# Selection from crystals that contain indium by formation energy

The search covers 9 crystals that contain indium, with the aim of finding a formation energy of -0.5924 eV/atom (tolerance 0.0600 eV/atom). Candidates were calculated one after another with r2SCAN+D3(BJ) in the unnamed plane-wave code. For each candidate, the volume per atom is available from earlier calculations and is given in the following table.

<table>
<tr><th>candidate</th><th>volume per atom (Å³)</th></tr>
<tr><td>YIn3O6 (R3)</td><td>13.1</td></tr>
<tr><td>InCuAg2 (P-6m2)</td><td>17.1</td></tr>
<tr><td>Ga3In3Te4Se2 (Cm)</td><td>31.9</td></tr>
<tr><td>AlInSO2 (P1)</td><td>16.2</td></tr>
<tr><td>YSc2InN4 (P2/m)</td><td>12.4</td></tr>
<tr><td>GaIn3Se3S (Pm)</td><td>27.4</td></tr>
<tr><td>In3TeSeS (Cm)</td><td>31.2</td></tr>
<tr><td>Zn3GaInO6 (R3m)</td><td>11.6</td></tr>
<tr><td>AlGa2In3P6 (C2)</td><td>22.6</td></tr>
</table>

Among crystals that contain indium, a larger volume per atom has mostly gone with a higher formation energy in earlier results, and the selection was made accordingly.

1. The calculation for YIn3O6, taken first, yields -2.3595 eV/atom.
2. Since the value falls short of the target, In3TeSeS was taken next because of its larger volume per atom of 31.2 Å³. The result is -0.6037 eV/atom.

For In3TeSeS, the calculated value of -0.6037 eV/atom meets the target, and the search ends after two runs.